Which of 13 crystals of four elements has a minimum direct gap of 1.33 eV, within 0.09 eV? The minimum direct gap is calculated for one candidate at a time with PBEsol in VASP 6.6.1. The table below lists the mean nearest-neighbour distance of every candidate, taken from earlier calculations.

| candidate | structure | mean nearest-neighbour distance (Å) |
|---|---|---|
| ZrSiGe2O8 | P3 | 1.71 |
| NaTi2BiO6 | P4/mmm | 2.07 |
| NaGaTeS | R3m | 2.41 |
| AlGaB4N6 | Pm | 1.59 |
| Mg6TeSO12 | R-3 | 1.86 |
| ZrTiN2O | Cm | 2.03 |
| YAlGa4N6 | Cm | 1.94 |
| ScIn3Cd2O8 | R-3m | 2.16 |
| Cd4SiSnO8 | P2/m | 2.04 |
| K2GaTlBr6 | Fm-3m | 2.86 |
| Al2SnPbO6 | I-42m | 2.00 |
| Mg2ScSe3F | P-6m2 | 2.55 |
| Zn2CdTe2Se | Cm | 2.55 |

For crystals of four elements, earlier results suggest that the minimum direct gap is mostly smaller where the mean nearest-neighbour distance is larger. The choice of candidates follows this trend. The calculation for Zn2CdTe2Se, the first candidate, gives 0.69 eV. That is too low, so a crystal with a smaller mean nearest-neighbour distance comes next: NaGaTeS, whose mean nearest-neighbour distance is 2.41 Å. It gives 0.85 eV. By a linear estimate from the last two results, the target lies near a mean nearest-neighbour distance of 1.99 Å. The closest remaining candidate is Al2SnPbO6 (2.00 Å), which gives 1.21 eV. On a straight line through the two latest results, the target corresponds to a mean nearest-neighbour distance near 1.86 Å. Next is Mg6TeSO12, the closest of those left at 1.86 Å. It gives 2.98 eV. To bring the value down, a crystal with a larger mean nearest-neighbour distance is chosen: YAlGa4N6, at 1.94 Å. It gives 2.25 eV. The search ended without a match. Judging by the results so far and the rule that guided the search, the wanted crystal should have a mean nearest-neighbour distance between 1.94 Å and 2.00 Å, but none of the untried candidates falls in that range. The closest result was that of Al2SnPbO6, at 1.21 eV.